Target: a band gap of 1.4 eV within 0.1 eV, among 13 crystals of space group Pmm2 that contain oxygen. Each candidate was calculated individually with PBEsol using the unnamed plane-wave code. Values of the formation energy from earlier calculations are collected below for all candidates.

```
candidate    formation energy (eV/atom)
LaNbPb2S3O3                      −1.601
ZrHf2SnO8                        −3.031
VSn2SbO6                         −1.437
MoTe3O12                         −1.019
ZrHf2GeO8                        −2.929
SrTi2PbO6                        −2.818
ZrHfGe2O6                        −2.313
ZrHf2SiO8                        −3.039
ZrHf2TiO8                        −3.354
Zr4SO7                           −3.157
Ba2ZrTiO6                        −3.293
Sr2NbBiO6                        −2.417
Ca2LaTaO6                        −2.971
```

Within crystals of space group Pmm2 that contain oxygen, earlier results link a higher formation energy to a smaller band gap in most cases. The candidates were chosen on this basis. The search starts with ZrHf2SiO8, which gives 1.8 eV. To lower the result, a candidate with a higher formation energy was selected: SrTi2PbO6, with −2.818 eV/atom. It gives 2.1 eV. Against the rule of thumb, SrTi2PbO6 lies further from the target. Other factors than the formation energy evidently matter. The search continues. Since the value exceeds the target, ZrHfGe2O6 was taken next because of its higher formation energy of −2.313 eV/atom. The result is 1.4 eV. With this result within the tolerance, the search is complete. It required three runs.